## Band gap among crystals that contain cadmium

We looked for a crystal among 12 crystals that contain cadmium whose band gap is 2.041 eV, with a tolerance of 0.080 eV. Each candidate was calculated in turn with revPBE in GPAW. The geometries were relaxed first, using r2SCAN, and then kept fixed for these calculations. We already have the mean atomic mass for all candidates. It is given in the following table.

| candidate | mean atomic mass (u) |
|---|---|
| CdPbSe2 (P-4m2) | 119.4 |
| MgCdSeS (Pmm2) | 61.9 |
| MgZn2CdS4 (Amm2) | 49.5 |
| CdHgS2 (R3m) | 94.3 |
| Zn4Cd2SnPbTe8 (Pm) | 114.6 |
| CdSnO2 (P4/nmm) | 65.8 |
| Cd2Hg3Te4Se (Imm2) | 141.6 |
| Cd3SnTe4 (P4/mmm) | 120.8 |
| MgHfCdGeO6 (R3) | 48.4 |
| Mg2ZnCd3Te6 (C222) | 101.4 |
| CdSnSe2 (P-4m2) | 97.3 |
| Cd4P6ICl (C2) | 66.5 |

To pick candidates, we used a trend from earlier results for crystals that contain cadmium. There, a higher mean atomic mass mostly comes with a smaller band gap. The first candidate is Cd3SnTe4, and its band gap comes out as 0.000 eV. The result is too low. MgZn2CdS4, with a mean atomic mass of 49.5 u, is a candidate with a lower mean atomic mass, and it gives 2.013 eV. That is close enough, so this is the one.